Problem: find the strain along [0001] under uniaxial stress for which the density of GaAlAs2 (R3m) equals 4.37 g/cm³ within a tolerance of 0.01 g/cm³. Calculations use PBE in VASP 6.6.1. Consider only -1.5, -0.75, 0, +0.75 and +1.5 %, since runs at any other setting are not possible here.

At 0 %, the calculation yields 4.32 g/cm³.

The current result is too low. It is known that stretching a crystal usually lowers its density. The search therefore moves to −1.5 %, which gives 4.37 g/cm³. The tolerance is satisfied, and the search is complete.